There are 11 crystals that contain oxygen to choose from. We want one with a band gap of 2.576 eV, give or take 0.200 eV. Each candidate is calculated in turn with r2SCAN+D3(BJ) in the unnamed plane-wave code. The mean atomic mass of every candidate is already known. The table lists it.

```
candidate  structure  mean atomic mass (u)
SiO2          rutile                  20.0
H4CN2O          Pnma                   7.5
Sc2Si2O7      P2_1/m                  23.5
Mg2SiO4        P-3m1                  20.1
AlAuO2        P4/mmm                  64.0
ScInO3          R-3c                  41.6
Au2SO4          Fddd                  70.0
Si2GeO6         C222                  25.0
ScTaO4          P2/c                  48.3
KNbO3            R3m                  36.0
MgSnO2            Pm                  43.8
```

Earlier results for crystals that contain oxygen show a pattern. Those with a higher mean atomic mass mostly have a smaller band gap. This guides the choice of the next candidate. The search begins with Au2SO4. The calculation gives 1.290 eV. Too low. AlAuO2 has a lower mean atomic mass, namely 64.0 u, so it comes next. It gives 0.000 eV. The rule of thumb fails for AlAuO2. Its result lies further off. Clearly the mean atomic mass is not the only factor, so the search goes on. To bring the value up, we need a lower mean atomic mass. ScInO3 has 41.6 u and gives 2.573 eV. That does it. ScInO3 gives 2.573 eV, within range of 2.576 eV.